### AlGaBN3 (P3m1): setting the density by means of pressure

Calculations with PET-MAD-S 1.6 in UPET are carried out at several settings of pressure in order to determine where the density of AlGaBN3 (P3m1) reaches 4.53 g/cm³, within 0.01 g/cm³. The set of admissible settings is restricted to 0, 1.5, 3, 4.5 and 6 GPa.

At 0 GPa, the starting point, the calculation returns 4.47 g/cm³.

The present value is too low. As pressure raises the density, the appropriate next setting is 3 GPa. The calculation at this setting gives 4.53 g/cm³. This value agrees with the target of 4.53 g/cm³ within the tolerance, so no further run is required.